Searching among crystals that contain cadmium for a crystal with a chosen band gap

Among 8 crystals that contain cadmium, one with a band gap of 2.2 eV within 0.1 eV is sought. The calculations use HSEsol in VASP, one candidate at a time. Relaxation of the structures had been done with HSE06 before this step. For all candidates the mean atomic mass is known in advance, as the table shows.

```
candidate      structure  mean atomic mass (u)
InCd2AgSe4         I-42m                    95
Cd6SeS5            P-62m                    76
Cd4HgTe4Se          Imm2                   124
CdCuAgSiTe4          I-4                   103
Mg2ZnCdO4           P3m1                    36
ZnCdCu4Sn2S8          C2                    58
GaCd2AgSe4         I-42m                    90
GaInCd4Ag2Se8       Amm2                    93
```

For crystals that contain cadmium, earlier results indicate that band gap mostly falls where mean atomic mass is higher. The search uses this to pick candidates.

The first candidate is GaInCd4Ag2Se8, with a band gap of 1.2 eV. The value lies below the target. A candidate with a lower mean atomic mass is needed. ZnCdCu4Sn2S8, at 58 u, gives 1.3 eV. Since the result is too low, Mg2ZnCdO4 is chosen next for its lower mean atomic mass of 36 u, and it gives 2.2 eV. Here the result is within the tolerance around the target 2.2 eV, so this is the crystal sought.